A target band gap on the k-point mesh among crystals of space group I-42d that contain fluorine

This entry looks for a band gap on the k-point mesh of 0.9 eV, to within 0.1 eV, among 9 crystals of space group I-42d that contain fluorine, calculating one candidate at a time with r2SCAN in VASP 6.6.1. Relaxation of the structures was done separately, with PBE+U, ahead of these runs. Gaps under 0.1 eV are given as zero. Below, each candidate with its mean atomic mass, which is known beforehand.

| candidate | mean atomic mass (u) |
|---|---|
| MnBi2F12 | 47 |
| MnAs2F12 | 29 |
| FeSb2F12 | 35 |
| NiSb2F12 | 35 |
| FeAs2F12 | 29 |
| MnIr2F12 | 44 |
| V2CdF12 | 29 |
| NiP2F12 | 23 |
| MgV2F12 | 24 |

For crystals of space group I-42d that contain fluorine, past results show a higher mean atomic mass usually together with a smaller band gap on the k-point mesh. Candidates are picked accordingly. Starting with FeAs2F12, the result is 1.1 eV. Above target, so the next pick is FeSb2F12, whose mean atomic mass, 35 u, is higher. Result: 0.9 eV. That matches the target within tolerance, and the search ends with this crystal.